Task for TiMnO3 (R3c): tune the biaxial strain in the (0001) plane until the maximum atomic spin moment hits 4.483 μB, within 0.006 μB. All runs use r2SCAN in VASP 6.6.1. The setup allows runs at -3, -1.5, 0, +1.5 and +3 % and at no other settings.

We begin with 0 %, which yields 4.431 μB. The result lies below the target. To find out which way to go, we run at −1.5 % and get 4.399 μB. We fit a straight line to the last two runs, which hits the target near +2.4 %. The run at +3 %, closest to that, gives 4.481 μB. The result falls within the tolerance, and the search ends.

All runs so far appear here in order:

```
strain (%),max. spin moment of an atom (μB)
0,4.431
-1.5,4.399
3,4.481
```